Problem: find the biaxial strain in the (001) plane for which the density of TiO2 (I4_1/amd) equals 3.923 g/cm³ within a tolerance of 0.006 g/cm³. Calculations use PBEsol in VASP 6.6.1. Consider only -3, -1.5, 0, +1.5 and +3 %, since runs at any other setting are not possible here.

We begin at 0 % and obtain 3.896 g/cm³. The current result is too low. It is known that stretching a crystal usually lowers its density. The search therefore moves to −3 %, which gives 3.939 g/cm³. A linear estimate based on the last two runs gives about −1.9 %. At −1.5 %, the nearest available setting, the result is 3.919 g/cm³. This lies within the tolerance, and the search ends.